## Locating a required Fermi velocity among crystals of space group Cmmm

From a set of 11 crystals of space group Cmmm, a crystal with a Fermi velocity of 8.703 ×10⁵ m/s, within 0.200 ×10⁵ m/s, is to be found. For this, LDA calculations in GPAW are carried out on one candidate after another. The following table gives, for each candidate, the mean nearest-neighbour distance taken from earlier calculations.

```
candidate	mean nearest-neighbour distance (Å)
ZrSi	2.7200
Ag3Au	2.8397
TaSi	2.5629
RuW	2.6016
TaMo	2.7155
TiVSi2	2.4865
VAl	2.6071
TaRu	2.6732
NbMo	2.7318
NbMo3	2.6838
HfSi	2.7031
```

Earlier results show a trend for crystals of space group Cmmm: those with a larger mean nearest-neighbour distance mostly have a higher Fermi velocity. Candidates are chosen with this in mind. The search starts with ZrSi, for which the calculation gives 5.183 ×10⁵ m/s. This is below the target, so a crystal with a larger mean nearest-neighbour distance is taken next. The choice is Ag3Au, whose mean nearest-neighbour distance is 2.8397 Å, and it gives 12.069 ×10⁵ m/s. To bring the result down, a candidate with a smaller mean nearest-neighbour distance is needed. The next calculation is for NbMo, with a mean nearest-neighbour distance of 2.7318 Å, and gives 8.167 ×10⁵ m/s. The search was closed after three runs. The range in which the sought mean nearest-neighbour distance should lie, 2.7318 Å to 2.8397 Å, was inferred from the accumulated results and the guiding rule. No untried candidate falls within it. The closest result was 8.167 ×10⁵ m/s, obtained for NbMo.